## Screening crystals of four elements by formation energy

The task: find, among 11 crystals of four elements, a crystal whose formation energy equals -2.985 eV/atom to within 0.100 eV/atom. PBEsol calculations in GPAW handle one candidate at a time. For each candidate, the table gives the volume per atom known from earlier calculations.

| candidate | volume per atom (Å³) |
|---|---|
| Na4SrCS (P-6m2) | 23.2 |
| SrZrAl2O6 (P4/mmm) | 10.0 |
| CoCuAgBi (P3m1) | 17.5 |
| Ti4PdPt3Si4 (P-43m) | 16.6 |
| CsNaTa2O6 (P4/mmm) | 13.0 |
| GaInBAs3 (P3m1) | 21.4 |
| TiTa2AlC2 (P6_3/mmc) | 12.8 |
| GaInBiP (R3m) | 28.3 |
| Mg4ZrSnO8 (P2/m) | 11.3 |
| HfTiSi2Ge2 (C2) | 15.7 |
| Cs2CuAuO4 (Amm2) | 23.0 |

We let earlier results guide the choice: for crystals of four elements, the formation energy is mostly higher where the volume per atom is larger.

We start with GaInBiP, which gives -0.080 eV/atom. Too high, so we turn to a smaller volume per atom and pick HfTiSi2Ge2 (15.7 Å³). The result is -0.550 eV/atom. The value lies above the target, so the next candidate has a smaller volume per atom: SrZrAl2O6 at 10.0 Å³, giving -3.001 eV/atom. The result satisfies the target -2.985 eV/atom, so the search ends here. It takes three runs.